Searching crystals with the spinel structure for a chosen volume per atom

Which of 13 crystals with the spinel structure has a volume per atom of 23.6 Å³, within 0.6 Å³? The volume per atom is calculated with PET-OMat-S in UPET 0.3.1, one candidate at a time.

The mean atomic mass is already known for every candidate:

| candidate | mean atomic mass (u) |
|---|---|
| TiFe2O4 | 31.9 |
| Lu2MgS4 | 71.8 |
| ZnAl2Se4 | 62.2 |
| Y2MgS4 | 47.2 |
| Co2CuO4 | 35.1 |
| HfFe2O4 | 50.6 |
| ZrFe2O4 | 38.1 |
| Al2NiO4 | 25.2 |
| Al2PdO4 | 32.1 |
| Mn2ZnS4 | 43.4 |
| ZnAl2S4 | 35.4 |
| Sc2FeSe4 | 65.9 |
| Fe2CoO4 | 33.5 |

For crystals with the spinel structure, earlier results show that the volume per atom is mostly larger where the mean atomic mass is higher. This helps in choosing which candidate to try.

First comes Al2NiO4, with a volume per atom of 9.7 Å³.

Since the value is too low, Sc2FeSe4 is chosen next for its higher mean atomic mass, 65.9 u. It gives 24.0 Å³.

This crystal meets the target, which ends the search after two runs.